Search over the pressure for SnPBr (P3m1), target density 4.82 g/cm³, tolerance 0.01 g/cm³. Method r2SCAN+rVV10, program VASP. Settings that can be run are limited to 0, 0.5, 1 and 2 GPa.

Initial setting 0 GPa. Result: 4.73 g/cm³. Current value: too low. Since pressure raises the density, the next setting is 1 GPa. Result: 4.90 g/cm³. The last two runs, joined by a straight line, put the target near 0.53 GPa. At 0.5 GPa, the nearest setting, the result is 4.82 g/cm³. That meets the target 4.82 g/cm³ within tolerance. Search stopped after three runs.